### Screening crystals of two elements for a target mean nearest-neighbour distance

Using VASP with LAK, we screen 11 crystals of two elements one by one for a mean nearest-neighbour distance of 1.95 Å within 0.04 Å. Already known for all candidates is the mean atomic mass, shown below.

```
candidate	structure	mean atomic mass (u)
Rb2O	antifluorite	62.3
Cr3Si	Pm-3n	46.0
NbB2	P6/mmm	38.2
HfO2	rutile	70.2
Lu2O3	P-3m1	79.6
Ge3N4	Fd-3m	39.1
ScTi5	P-62m	47.4
YPt3	Cu3Au type	168.5
Li2O	antifluorite	10.0
Si3Ge	P3m1	39.2
TaC	rock salt	96.5
```

Guided by earlier results, in which crystals of two elements with a higher mean atomic mass mostly show a larger mean nearest-neighbour distance, the search proceeds accordingly. The first candidate, TaC, gives 2.25 Å. Since the value lies above the target, we turn to HfO2, whose mean atomic mass is lower at 70.2 u. It gives 2.09 Å. Joining the last two results by a straight line gives a mean atomic mass of about 47.2 u for the target. ScTi5, with 47.4 u, is nearest and gives 2.94 Å. The step to ScTi5 went the wrong way, showing that the mean atomic mass is not all that counts. We continue. To lower the result, the next candidate has a lower mean atomic mass: Li2O at 10.0 u, yielding 1.97 Å. With this result, the crystal matching 1.95 Å is found.